**Finding the biaxial strain in its plane that gives ZrSeS (single layer) a chosen mean nearest-neighbour distance**

For ZrSeS (single layer), we look for the biaxial strain in its plane at which the mean nearest-neighbour distance equals 2.588 Å within 0.001 Å. Each run uses vdW-DF-C09 in SIESTA 5.4.2. The calculations cover only the settings -1.6, -0.8, 0, +0.8 and +1.6 %.

The first run, at 0 %, gives 2.600 Å. The value so far is too high. Since stretching a crystal usually moves its atoms apart, the next run moves to −1.6 %, which gives 2.588 Å. The value falls within the tolerance, which concludes the search.